Which of 12 crystals that contain carbon has an elastic constant C11 of 335.09 GPa, within 20.00 GPa? The elastic constant C11 is calculated for one candidate at a time with PBE in CP2K. For each candidate, the formation energy from earlier calculations is as follows.

```
candidate    structure  formation energy (eV/atom)
Sn2PbC3           P3m1                      1.0781
TaC        zinc blende                     -0.1941
ZrHfC2          P4/mmm                     -1.0078
VC           rock salt                     -0.5037
TaGeSnC           P3m1                      0.7447
VGaC2              R3m                      0.3641
TaV3C4           Pm-3m                     -0.5277
ZrTaC2          P4/mmm                     -0.8279
SiPbC2           I-42d                      0.6408
TiNbPC          P4/mmm                     -0.5839
Ge3C             P-4m2                      0.5486
Ge3C               R3m                      0.5614
```

In earlier results for crystals that contain carbon, those with a higher formation energy mostly showed a lower elastic constant C11. Candidates are chosen with this in mind.

1. The first calculation, of TaV3C4, yields 660.66 GPa.
2. The value is too high. SiPbC2 is calculated next, because its formation energy of 0.6408 eV/atom is higher. The result is 246.78 GPa.
3. From the last two results, a linear estimate gives a formation energy of about 0.3915 eV/atom. The closest candidate left is VGaC2 (0.3641 eV/atom), which gives 280.18 GPa.
4. The last two results, joined by a straight line, point to a formation energy near -0.0908 eV/atom. Among those left, TaC at -0.1941 eV/atom is closest, and it gives 331.27 GPa.

It is thus the crystal sought, found after four runs.